# The volume per atom we want: a search through crystals that contain iridium

The question is which of 11 crystals that contain iridium has a volume per atom of 10.06 Å³, within 0.30 Å³. I calculate the volume per atom with rVV10 in VASP, one candidate at a time.

The mean atomic mass is known for all candidates, as listed below.

```
candidate          mean atomic mass (u)
LuIr (CsCl type)                  183.6
IrO2 (Pa-3)                        74.7
CuIrWMo (Pmm2)                    133.9
IrWO5 (I4mm)                       65.2
YIr (CsCl type)                   140.6
IrOsS4 (P2/m)                      85.1
ZrIr (CsCl type)                  141.7
V3Ir (Pm-3n)                       86.3
Ni2IrSi6 (P-3m1)                   53.1
HfIr (CsCl type)                  185.4
IrTe2 (CdI2 type)                 149.1
```

I let earlier results for crystals that contain iridium guide the choice. In those, the volume per atom is mostly larger where the mean atomic mass is higher.

For CuIrWMo, the first candidate, the volume per atom comes out at 14.98 Å³.

Too high, so I move to a lower mean atomic mass. IrO2 has 74.7 u and comes out at 10.25 Å³.

That is within the tolerance, so this is the crystal the search was for.